In this example, the pressure is sought at which the effective electron mass of KLaHf2O6 (Amm2) reaches 0.536 mₑ, within 0.004 mₑ. The question is answered by calculations with PBEsol in VASP 6.6.1. Runs are restricted to a fixed set of settings, namely 0, 2, 4 and 8 GPa.

To begin with, a calculation is made at 0 GPa. It gives 0.620 mₑ.

The search was started at an extreme setting, and the result came out too high. Only one direction is left open. With 4 GPa, the next run yields 0.570 mₑ.

A straight line through the last two runs reaches the target at about 6.7 GPa. The nearest setting available is 8 GPa, where 0.535 mₑ is obtained.

The difference from the target, 0.536 mₑ, is now within the tolerance, so the search can be ended.

All runs described above are listed in the table below, in the order in which they were made.

```
pressure (GPa)  electron mass (mₑ)
0                            0.620
4                            0.570
8                            0.535
```